For Ag3Sn (P-6m2), we look for the pressure that brings the lattice parameter c to 9.237 Å, allowing a tolerance of 0.010 Å. Each run is a WC calculation in Quantum ESPRESSO 7.5. For this question, results are available only for 0, 2.5, 5, 7.5 and 10 GPa.

We start with 7.5 GPa and obtain 9.181 Å. We know that pressure usually shortens the lattice parameters. With the current value too low, this points to 5 GPa as the next setting, and the run there gives 9.231 Å. This is within the tolerance, so the search ends here.